One candidate at a time, the ionisation energy is calculated with PBE+D3(BJ) in SIESTA until one of 12 films with (11-20) faces gives 5.04 eV within 0.08 eV. The structures used here were first relaxed with PBE.

Known band gap per candidate, taken from previous calculations:

```
candidate,crystal structure,film,band gap (eV)
AlGaPN(11-20),R3m,5.3 Å,0.7
Zn2SeS(11-20),P3m1,3.9 Å,3.4
Mg2ZnCdO4(11-20),R3m,6.2 Å,1.2
Mg2ZnTe2S(11-20),P3m1,4.3 Å,2.7
AlGa2As2P(11-20),P3m1,4.0 Å,1.9
Al2Ga3As5(11-20),R3m,6.1 Å,0.3
Zn4CdTeS4(11-20),R3m,6.0 Å,2.1
SrMg2N2(11-20),P-3m1,3.6 Å,0.7
In4SbAs3(11-20),P3m1,8.9 Å,1.0
LaAgO2(11-20),P6_3/mmc,5.8 Å,2.2
AlGa2B2P5(11-20),R3m,3.6 Å,1.4
Ga4InSb5(11-20),R3m,8.9 Å,0.7
```

For films with (11-20) faces, band gap and ionisation energy have mostly risen together in earlier results: a larger band gap, a higher ionisation energy. Candidates are picked accordingly.

Run 1: AlGaPN(11-20). Result 5.15 eV. The result is too high. The next candidate is Al2Ga3As5(11-20), with a smaller band gap of 0.3 eV. It gives 5.05 eV. This crystal is the one sought. Search complete.